Which of 10 crystals that contain yttrium has a Debye temperature of 711.4 K, within 10.0 K, is settled here by calculating the candidates one after another with PBE in VASP. The mean atomic mass is already known for every candidate and is listed below.

```json
[
  {"candidate": "YTl3 (Cu3Au type)", "mean atomic mass (u)": 176},
  {"candidate": "YPbPTe (P4/mmm)", "mean atomic mass (u)": 114},
  {"candidate": "YPbPSe (P4/mmm)", "mean atomic mass (u)": 102},
  {"candidate": "YScInN3 (P3m1)", "mean atomic mass (u)": 48},
  {"candidate": "La2YScO6 (Pm)", "mean atomic mass (u)": 51},
  {"candidate": "YPbPS (P4/mmm)", "mean atomic mass (u)": 90},
  {"candidate": "LaYAl2O6 (P4/mmm)", "mean atomic mass (u)": 38},
  {"candidate": "Y4P3N (Pm-3m)", "mean atomic mass (u)": 58},
  {"candidate": "KYS2 (R-3m)", "mean atomic mass (u)": 48},
  {"candidate": "Ba2YNbO6 (Fm-3m)", "mean atomic mass (u)": 55}
]
```

Among crystals that contain yttrium, a higher mean atomic mass has mostly gone with a lower Debye temperature in earlier results, and the choice of candidates follows this. Starting with YPbPTe, the calculation gives 247.2 K. The result is too low, so the next candidate should have a lower mean atomic mass: LaYAl2O6, at 38 u, which gives 707.1 K. With this result inside the tolerance, the search among crystals ends after two runs.